For SnSe2 (CdI2 type), the minimum direct gap should reach 1.125 eV, within 0.010 eV. The task is to find the number of layers at which this happens. Each run is an r2SCAN calculation in VASP. The crystal structures had been relaxed with PBE+D3(BJ) before these calculations. We were limited to runs at 1, 2, 3 and 5 layers.

I started at 3 layers. This gives 1.206 eV. So far the value is too high. A single run cannot show the direction. The next run is at 1 layer. It gives 1.403 eV.

The last step went the wrong way. So the next run is at 5 layers, on the other side. It gives 1.126 eV. The target of 1.125 eV is met within the tolerance. The search took three runs.